## Crystals of four elements: selecting by effective electron mass

Which of these 13 crystals of four elements has an effective electron mass of 0.81 mₑ, within 0.02 mₑ? Each candidate is calculated in turn, with PBEsol in VASP 6.6.1.

Earlier calculations give the minimum direct gap of each candidate:

```json
[
  {"candidate": "Zn2Be3Cd2Se7 (R3m)", "minimum direct gap (eV)": 1.153},
  {"candidate": "YInCd2O5 (P6_3/mmc)", "minimum direct gap (eV)": 0.971},
  {"candidate": "ZrSn2PbO6 (Fm-3m)", "minimum direct gap (eV)": 1.743},
  {"candidate": "YScIn4N6 (Cm)", "minimum direct gap (eV)": 1.508},
  {"candidate": "Y2Sc2InN5 (Immm)", "minimum direct gap (eV)": 0.588},
  {"candidate": "KGaSnO4 (P6_3)", "minimum direct gap (eV)": 2.399},
  {"candidate": "Ca3LaTa3O12 (R3m)", "minimum direct gap (eV)": 3.116},
  {"candidate": "ScPbSe2I (I-4m2)", "minimum direct gap (eV)": 1.085},
  {"candidate": "Y2ScAlO6 (I4/m)", "minimum direct gap (eV)": 3.362},
  {"candidate": "LiLaSn2O6 (P4/mmm)", "minimum direct gap (eV)": 2.265},
  {"candidate": "SiGe2Sn3N8 (Pm)", "minimum direct gap (eV)": 1.040},
  {"candidate": "TaVSb2O10 (Amm2)", "minimum direct gap (eV)": 1.345},
  {"candidate": "AlIn7AsP7 (Pm)", "minimum direct gap (eV)": 0.581}
]
```

The choice rests on earlier results for crystals of four elements. In these, the minimum direct gap and the effective electron mass mostly rise together.

1. First candidate: SiGe2Sn3N8, giving 0.21 mₑ.
2. The result is below the target. So the next pick is Y2ScAlO6, with a larger minimum direct gap of 3.362 eV. It gives 0.81 mₑ.

This is the crystal that was sought.